Among 11 crystals that contain titanium I want to find one with a density of 5.6 g/cm³, within 0.2 g/cm³. The density is computed with r2SCAN in GPAW for one candidate after another.

I already know the mean atomic mass of all candidates. Here it is:

| candidate | structure | mean atomic mass (u) |
|---|---|---|
| HfTiV2Si4 | Pm | 55.1 |
| ZrTi2C3 | P-3m1 | 37.2 |
| TiSiGeO6 | P2 | 27.2 |
| Ti2NbVSi8 | C222 | 38.7 |
| Sr2TiRuO6 | P4/mmm | 42.0 |
| KLaTi2O6 | P4/mmm | 37.0 |
| NaLaTi2O6 | P4/mmm | 35.4 |
| Hf3TiO8 | Amm2 | 59.3 |
| TiMo | C2/m | 71.9 |
| Ti3NiPt2Ge3 | I-4m2 | 90.0 |
| TiSiC2 | P-4m2 | 25.0 |

Earlier results tell me that, for crystals that contain titanium, the density mostly follows the mean atomic mass. This guides which candidate I try next.

Starting with TiSiC2, I get 3.5 g/cm³. Too low, then. I move to Sr2TiRuO6, whose mean atomic mass is higher at 42.0 u, and get 5.8 g/cm³. That meets the target 5.6 g/cm³ within the tolerance, so the search ends with this crystal.